This section describes a search among 9 crystals of space group R3m for one whose minimum optical phonon frequency equals 19.6 cm⁻¹, within 3.0 cm⁻¹. Each candidate is calculated individually with PET-OMat-S in UPET.

Values of the bulk modulus from earlier calculations are available for each candidate and are shown in the table below.

| candidate | bulk modulus (GPa) |
|---|---|
| Cd5Te4Se | 36 |
| Y3Sc3AlN7 | 174 |
| MgZn3Cd3Se7 | 48 |
| Zr2Ti5C3N4 | 249 |
| ZnCd7Te4S4 | 42 |
| ZrTiNb2N4 | 260 |
| ScAl2InN4 | 208 |
| LiIn3Pt2 | 75 |
| ZnIn3Pt2 | 88 |

Earlier results for crystals of space group R3m show that those with a higher bulk modulus mostly have a higher minimum optical phonon frequency. This relation is used to guide the choice of candidates.

1. Starting with Y3Sc3AlN7, the result obtained is 71.7 cm⁻¹.
2. The target has been exceeded, which calls for a lower bulk modulus. The next candidate is ZnCd7Te4S4, with 42 GPa, and the result is 15.4 cm⁻¹.
3. Fitting a straight line to the last two points gives a bulk modulus of roughly 52 GPa for the target. Among the candidates left, MgZn3Cd3Se7, with 48 GPa, is closest. Its result is 21.7 cm⁻¹.

With this result the search is complete after three runs. The crystal matches 19.6 cm⁻¹ within the tolerance.